This search looks for the biaxial strain in the (001) plane that brings the in-plane stress of Ge4Se3S (Pm) to 0.73 GPa, to within 0.09 GPa, using rev-vdW-DF2 in VASP. Runs are available at -1, -0.5, +0.5 and +1 % and at no other settings.

A first calculation at +0.5 % yields 0.48 GPa.

It is known that more stretching needs more tensile stress. Since the value found so far is too low, the search shifts accordingly to +1 %, where the result is 0.92 GPa. In the end no setting hits the mark. The neighbouring settings +0.5 % and +1 % give results that bracket the target of 0.73 GPa, yet neither falls within the tolerance. The closer of the two is +1 %, at 0.92 GPa, and a straight line between the two results would reach the target at roughly +0.78 %.